The aim is to find, among 14 crystals that contain arsenic, one with a band gap of 0.810 eV within 0.050 eV. Candidates are calculated one at a time with PBEsol in ABINIT.

For each candidate, previous calculations provide the formation energy, as shown below.

| candidate | formation energy (eV/atom) |
|---|---|
| LiCr4AsO8 (I-4m2) | −1.84 |
| AlGa2As3 (P6_3mc) | −0.35 |
| Ga6AsP5 (Cm) | −0.39 |
| B2AsN (R3m) | 0.05 |
| Al3As2P (I-4m2) | −0.48 |
| BaInAs (P3m1) | −0.71 |
| Ca3AsN (Pnma) | −1.18 |
| Ba2Mg4BiAs3 (Cm) | −0.85 |
| Ga3SbAsP (P3m1) | −0.23 |
| Mo2SbAs (P-6m2) | −0.02 |
| In4SbAs3 (I-42m) | −0.16 |
| TiSiAs2O (Cm) | −0.95 |
| AlGa3As2P2 (Pm) | −0.39 |
| Ga2AsN (R3m) | −0.11 |

For crystals that contain arsenic, previous results indicate that the band gap is mostly smaller where the formation energy is higher. Candidates are chosen accordingly.

For the first candidate, Ba2Mg4BiAs3, the band gap is found to be 0.607 eV.

The result falls short of the target, so the search turns to a lower formation energy. With Ca3AsN, whose formation energy is −1.18 eV/atom, the value is 0.805 eV.

At 0.805 eV, the result for Ca3AsN meets the target of 0.810 eV, and the search ends after two runs.